The aim is to identify which of 12 crystals that contain thallium has a density of 6.8 g/cm³, to within 0.2 g/cm³. The density is calculated with r2SCAN+D3(BJ) in GPAW, one candidate at a time.

Values of the mean atomic mass, available beforehand for every candidate, are collected in the table below.

| candidate | structure | mean atomic mass (u) |
|---|---|---|
| GaTlTeSe | R3m | 120.17 |
| Ga2TlP3 | I-4m2 | 72.79 |
| Li2TlSb | Heusler | 85.00 |
| GaTlS2 | P3m1 | 84.56 |
| CsTlF2 | P4/mmm | 93.82 |
| AlGaTlP3 | P3m1 | 65.67 |
| SrTl | CsCl type | 146.00 |
| TaTlSe4 | P-6m2 | 116.87 |
| GaTlAsP | Pmm2 | 95.00 |
| Tl2Pt4Bi3I3 | Cm | 183.06 |
| NbTlTe2Se2 | P-6m2 | 118.40 |
| TlAg | CsCl type | 156.12 |

As earlier results for crystals that contain thallium show, those with a higher mean atomic mass mostly have a higher density as well, and this relationship informs the order in which candidates are examined.

For Tl2Pt4Bi3I3, the first crystal considered, the density comes out as 10.6 g/cm³.

Since the result exceeds the target, the next candidate is chosen with a lower mean atomic mass. This is TaTlSe4, with a mean atomic mass of 116.87 u, and its calculation yields 8.0 g/cm³.

A straight line through the last two results places the target at a mean atomic mass of about 86.32 u. Of the remaining candidates, Li2TlSb comes nearest, with 85.00 u, and it gives 6.7 g/cm³.

As this value is within the tolerance of the target, the search is concluded, and this crystal is the one sought.